We now ask which of 8 crystals of space group P3m1 that contain carbon has a band gap of 1.818 eV, within 0.040 eV, calculating the band gap for one candidate at a time with revPBE in VASP 6.6.1. The starting point for these calculations was a set of structures already relaxed with PBEsol. We already know the mean atomic mass of all the candidates, and it is given in the following table.

| candidate | mean atomic mass (u) |
|---|---|
| TiSi3C4 | 22.52 |
| ZrSi3C4 | 27.94 |
| VGaGeC | 51.33 |
| SiC | 20.05 |
| TaSi3C4 | 39.16 |
| VSi3C4 | 22.91 |
| HfSi3C4 | 38.85 |
| VGaC2 | 36.17 |

For crystals of space group P3m1 that contain carbon, earlier results suggest that the mean atomic mass and the band gap tend to move in opposite directions: a higher mean atomic mass mostly comes with a smaller band gap. This helps us choose among the candidates. Beginning with VGaGeC, we find a band gap of 0.000 eV. To raise the result, a candidate with a lower mean atomic mass is selected: VSi3C4 (22.91 u), giving 0.000 eV. Since the value is too low, the search turns to a lower mean atomic mass, choosing SiC (20.05 u). It gives 1.814 eV. With this result inside the tolerance, we have found the crystal we were looking for.